## ZrHf3Se3S5 (Pm): setting the density by changing the strain along [100] under uniaxial stress

At which strain along [100] under uniaxial stress does the density of ZrHf3Se3S5 (Pm) reach 6.487 g/cm³, within 0.009 g/cm³? Calculations with LDA in SIESTA answer this. Only the values 0, +1.5, +3 and +4.5 % can be sampled in the calculations.

The starting point is 0 %. It gives 6.604 g/cm³. The value so far is too high. We know that stretching a crystal usually lowers its density. The next run therefore used +1.5 %. It gave 6.542 g/cm³. From a straight line through the last two points, the target lies at about +2.8 %. The run at +3 % gives 6.482 g/cm³. This meets the target of 6.487 g/cm³ within the tolerance. The search ends.